**Determination of the biaxial strain in the (001) plane at which Ba2ScNbO6 (P4/mmm) attains a given volume per atom**

The question to be answered is at which biaxial strain in the (001) plane the volume per atom of Ba2ScNbO6 (P4/mmm) reaches 14.9 Å³, within 0.1 Å³. It is answered by calculations with PBE in the unnamed code. Calculations can be carried out at the following settings only: 0, +1.5, +3 and +4.5 %.

First, the calculation is carried out at 0 %. The result is 14.3 Å³. The next setting is fixed by the observation that stretching a crystal usually gives it more volume. As the present value is too low, the run is made at +3 %. It gives 14.9 Å³. The result agrees with the target within the tolerance, so the search is stopped after two runs.